The question was which of 9 films that contain sulfur had an ionisation energy of 7.5 eV, within 0.1 eV. We calculated the ionisation energy one candidate at a time, with r2SCAN+D3(BJ) in VASP. Before any of this, the crystal structures had been relaxed with r2SCAN. Earlier calculations had already given us the band gap of all the candidates. They are listed here.

```
candidate          crystal structure    film  band gap (eV)
MgS(10-10)                    P6_3mc  10.4 Å           0.88
Cd3Se2S(100)                   I-4m2   8.6 Å           1.83
Hg2TeS(11-20)                    R3m   8.8 Å           1.00
CaSO4(001)                      Cmcm  10.5 Å           6.33
SnSeS(110)                      Imma  10.6 Å           0.85
Zn3TeSeS(100)                   Imm2   8.1 Å           2.01
CdHgS2(100)                   Pca2_1   7.2 Å           1.67
ZnHgSeS(11-20)                   R3m   8.1 Å           1.55
Mg3HgSe2S2(11-20)               P3m1   6.2 Å           2.47
```

Among films that contain sulfur, earlier results showed a larger band gap mostly going with a higher ionisation energy, and that guided which candidate we picked.

We started with SnSeS(110), which gave 6.0 eV. It was too low, so we went for a crystal with a larger band gap. That was Mg3HgSe2S2(11-20), at 2.47 eV, and it came out at 6.1 eV. The value was too low. Next came CaSO4(001), a crystal with a larger band gap (6.33 eV), and it gave 7.5 eV. So this crystal was the one, and the search ended.